# Finding the strain along [0001] under uniaxial stress that gives YSc2InN4 (R-3m) the wanted effective hole mass

The target is an effective hole mass of 0.581 mₑ for YSc2InN4 (R-3m), within 0.009 mₑ, and the setting to be found is the strain along [0001] under uniaxial stress. All runs use PBEsol in VASP. Only the settings -3.6, -2.4, -1.2 and 0 % can be used for the calculations.

At 0 %, the first calculation gives 0.403 mₑ. The starting setting sat at the edge of what is available, and the value it produced is too low. That leaves only settings on one side. Running -1.2 % next gives 0.530 mₑ. The last step went the right way but not far enough, so the next run is at -2.4 %, further on. It gives 0.558 mₑ. The straight line through the last two points crosses the target at about -3.4 %. Running at -3.6 %, the closest available setting, gives 0.587 mₑ. That result is close enough to 0.581 mₑ, and the search stops.

A complete record of the runs, kept in the order in which they were made, is given below.

| strain (%) | hole mass (mₑ) |
|---|---|
| 0 | 0.403 |
| -1.2 | 0.530 |
| -2.4 | 0.558 |
| -3.6 | 0.587 |